This section looks for the share of O replaced by N at which the lattice parameter a of CuO (zinc blende) comes to 4.4462 Å (to within 0.0010 Å). The calculations use r2SCAN in VASP. A run may be requested at 0, 6.25, 12.5 and 25 %, but not at any other setting.

The search starts at 0 %. The result there is 4.4696 Å.

With the first setting already at the limit of the range and its result too high, every remaining candidate lies on one side. Next in line is 12.5 %, with a result of 4.4580 Å.

The last two points, joined by a straight line, reach the target at about 25.2 %. The closest available setting, 25 %, gives 4.4460 Å.

This is within the tolerance of the target, and the search is complete.